This section searches 8 crystals of space group I-42d for an elastic constant C12 of 44 GPa, with a tolerance of 2 GPa. Each candidate is calculated in turn with PBE using CP2K 2026.2.

The following table reports the volume per atom of each candidate from earlier calculations.

```
candidate  volume per atom (Å³)
SiSnC2                    13.22
SiPbC2                    14.19
CdSnAs2                   29.81
MgHfAs2                   28.25
CdSiAs2                   24.98
ZnCl2                     28.63
LiGaSe2                   24.21
CdGeAs2                   26.53
```

Within crystals of space group I-42d, earlier results link a larger volume per atom to a smaller value of elastic constant C12 in most cases. The candidates are chosen accordingly.

The search starts with CdSnAs2, whose elastic constant C12 comes out as 37 GPa. Too low a value calls for a smaller volume per atom, so MgHfAs2 (28.25 Å³) follows. It gives 44 GPa. The crystal therefore meets the requirement, and no further candidate is examined.